Calculations with PBEsol in VASP 6.6.1 are used to track down the share of Ba replaced by Sr at which the mean nearest-neighbour distance of Ba3Nb2O8 (R-3m) comes to 1.9810 Å, allowing a margin of 0.0020 Å. Because runs can only be performed at 0, 33.3, 66.7 and 100 %, the question comes down to choosing among these settings.

Starting at 66.7 %, the calculation returns 1.9899 Å. That is too high, but a single run does not reveal which way to go, so a second run follows at 0 %. It gives 2.0212 Å. Fitting a straight line to the last two points puts the target near 86 %. At 100 %, the nearest setting available, the result is 1.9817 Å. With that, the target of 1.9810 Å is met within the tolerance, and three runs turned out to be enough.